I am searching for the biaxial strain in the (110) plane that brings the volume per atom of Ti2N (rutile) to 11.44 Å³, within 0.03 Å³. Each run is an LDA calculation in VASP. My runs have to be done at one of -3, -2, -1 and 0 %.

Run 1 at 0 %: 11.80 Å³. So far the result is too high. I know that stretching a crystal usually gives it more volume, so the next setting to try was -2 %. It gave 11.45 Å³. That matches 11.44 Å³ within tolerance. Done.